Here 13 crystals that contain selenium are searched for a band gap of 2.598 eV, within 0.100 eV. HSE06 runs in the unnamed plane-wave code take them one after another. Structures come from an earlier relaxation with r2SCAN. Known in advance, the mean atomic mass of each candidate is listed below:

| candidate | mean atomic mass (u) |
|---|---|
| Zn3TeSeS (Imm2) | 72.46 |
| Zn6Te5Se (C2/m) | 92.44 |
| Zn4TeSe2S (I-42m) | 72.39 |
| CdAg2GeSe4 (I-42m) | 89.58 |
| CsK3Na4Se4 (P-43m) | 54.84 |
| Al2CuAsSe2 (I-4m2) | 58.40 |
| ZnCdSe2 (Pmn2_1) | 83.93 |
| CdCuAgSnSe4 (I-4) | 89.80 |
| Sn4Se7S (C2) | 88.31 |
| Sc2TeSe (R-3m) | 74.12 |
| Nb2Se5 (C2/m) | 82.95 |
| Al2Ag2TeSe3 (C2) | 79.28 |
| SeO2 (P2_12_12_1) | 36.99 |

In earlier results on crystals that contain selenium, mean atomic masses and band gaps mostly move in opposite directions: a higher mean atomic mass, a smaller band gap. That guides the choice. Zn6Te5Se comes first, with a band gap of 0.000 eV. Below target, so Al2CuAsSe2 is chosen for its lower mean atomic mass of 58.40 u. It yields 1.842 eV. The last result is below the target, so the search moves to a lower mean atomic mass. CsK3Na4Se4, with 54.84 u, gives 2.662 eV. With this result, the crystal sought is identified.